## Finding the share of Nb replaced by Pb at which Nb2WMo (Pmm2) reaches the wanted lattice parameter a

My goal was a lattice parameter a of 3.2451 Å for Nb2WMo (Pmm2), within 0.0030 Å, by adjusting the share of Nb replaced by Pb. I did the calculations in UPET 0.3.1 at the PET-OMat-S level. Runs are possible only at 0, 6.25, 12.5 and 25 %.

The first calculation was at 6.25 %. It came out at 3.2382 Å. That is too low, and from one run I couldn't tell which way to go, so I tried 25 % next. It gave 3.3163 Å. Since the runs at 6.25 % and 25 % bracket the target, I went to 12.5 % in between and got 3.2454 Å. This is close enough to 3.2451 Å, and the search ended with that run. From an interpolation between the runs, I'd put the point of exactly 3.2451 Å at roughly 12.24 %.